## Finding the biaxial strain in the (0001) plane at which LiGaS2 (P-3m1) reaches a target density

The question addressed here is which biaxial strain in the (0001) plane brings the density of LiGaS2 (P-3m1) to 3.82 g/cm³, to within 0.02 g/cm³, and it is answered by a series of PBEsol calculations with VASP 6.6.1. Within the present set of calculations, the setting can take only the values -3, -1.5, 0, +1.5 and +3 %, and values in between are not accessible.

Starting at 0 %, we obtain 3.63 g/cm³.

As the current result is too low and stretching a crystal usually lowers its density, the search continues on the side this indicates, with -1.5 %. That run gives 3.72 g/cm³.

A linear estimate based on the two latest runs puts the target near -3.2 %. Running at -3 %, the nearest available setting, we obtain 3.81 g/cm³.

This lies within the tolerance around the target of 3.82 g/cm³, so the search ends here after three runs.